I looked for the biaxial strain in the (0001) plane at which the mean nearest-neighbour distance of ZrHfTe2Se2 (P-3m1) reaches 2.7943 Å, within 0.0020 Å, by calculating it with r2SCAN+D3(BJ) in GPAW. Only -1.5, 0, +1.5 and +3 % can be used as settings.

I started at 0 %, which gives 2.7829 Å.

I found the value to be too low. As stretching a crystal usually moves its atoms apart, the next setting to try was +1.5 %, and it gave 2.7931 Å.

This falls within the tolerance, which ends the search after two runs.